## Finding the share of W replaced by Mo that gives YTaW4 (F-43m) a target formation energy

This section determines the share of W replaced by Mo for which YTaW4 (F-43m) attains a formation energy of 0.097 eV/atom, to within 0.001 eV/atom, using PBEsol calculations in VASP. Only the settings 0, 25, 50, 75 and 100 % are available for the runs.

Starting at 0 %, the calculation returns 0.105 eV/atom. With the first run at an extreme setting and its value too high, all remaining choices lay on one side. Of these, 25 % was taken next. Its result was 0.104 eV/atom. The direction of the last step was right, but its size was not sufficient. At 50 %, further along, the calculation gives 0.101 eV/atom. By a linear estimate from the two most recent runs, the target lies at about 83 %. The calculation at the nearest available setting, 75 %, gives 0.097 eV/atom. This result lies close enough to the target, so no further runs are needed.